**Screening crystals that contain thallium for a chosen value of the band gap**

Which of 10 crystals that contain thallium has a band gap of 3.904 eV, within 0.200 eV, is settled here by calculating the candidates one after another with r2SCAN in GPAW. From earlier calculations, the formation energy is available for every candidate. These values appear in the table that follows.

```
candidate	structure	formation energy (eV/atom)
AlTlCdTe4	I-4	-0.433
ZrTl	P4/nmm	-0.006
Rb2GaTlCl6	P4/mmm	-1.518
GaTlAsP	Pmm2	-0.164
TlPbI3	cubic perovskite	-0.755
CsScTl2F6	I4/m	-3.047
InTlS2	I222	-0.470
Cs2InTlCl6	P4/mmm	-1.646
Tl6SiGeF14	Cmmm	-2.476
TlAg2Se2	I4/mmm	-0.178
```

Earlier results for crystals that contain thallium show that those with a higher formation energy mostly have a smaller band gap. This guides the choice among the candidates.

With TlPbI3 as the first candidate, the result is 1.579 eV.

Too low a result points to a lower formation energy, and Tl6SiGeF14, at -2.476 eV/atom, is calculated next, yielding 3.857 eV.

With this result inside the tolerance, the search among crystals ends after two runs.